For Al4Ga3As6P (Cm), we search for the share of Ga replaced by In that brings the band gap to 1.222 eV, within 0.020 eV. Each run uses PBE in SIESTA. Only the settings 0, 33.3, 66.7 and 100 % are available for a run, and the search stays within them.

The search begins at 33.3 %, which gives 1.010 eV. Too low, and with only one run we cannot yet choose a direction. At 100 %, the second run yields 0.849 eV.

The direction is wrong, so we switch sides and calculate at 0 %. The result is 1.233 eV. That is close enough to the target of 1.222 eV, and the search ends here.